Which crystal has an electron affinity of 4.093 eV, within 0.050 eV? There are 11 films with (100) faces that contain sulfur to choose from. We calculate the electron affinity for one at a time, with HISS in the unnamed code. The atomic positions and cells had already been relaxed with HSE06.

The table lists the band gap for each candidate. These values come from earlier calculations.

| candidate | crystal structure | film | band gap (eV) |
|---|---|---|---|
| Ag2GeTeS2(100) | Imm2 | 8.3 Å | 2.27 |
| Pb7Se2S5(100) | C2/m | 8.2 Å | 1.88 |
| CdHg2Se2S(100) | Cmc2_1 | 12.8 Å | 1.86 |
| BeAg2SnS4(100) | I-4 | 8.4 Å | 2.75 |
| Mg2CdSeS2(100) | Cmc2_1 | 6.2 Å | 4.11 |
| SrS3(100) | Aea2 | 13.5 Å | 2.69 |
| InAg2BS4(100) | I-4 | 11.1 Å | 2.70 |
| GaAg2BS4(100) | I-4 | 11.0 Å | 2.54 |
| Ag3AsS4(100) | Pmn2_1 | 3.9 Å | 3.21 |
| Cd3Hg2SeS4(100) | I-4m2 | 8.3 Å | 2.12 |
| AlAgHg2S4(100) | I-42m | 5.8 Å | 3.56 |

To choose, we look at earlier results for films with (100) faces that contain sulfur. There, a smaller electron affinity mostly goes with a larger band gap.

1. The search begins with Cd3Hg2SeS4(100), which gives 4.276 eV.
2. The result lies above the target. So we turn to Ag2GeTeS2(100), which has a larger band gap of 2.27 eV. Its value is 4.094 eV.

So this is the crystal we wanted. The search took two runs.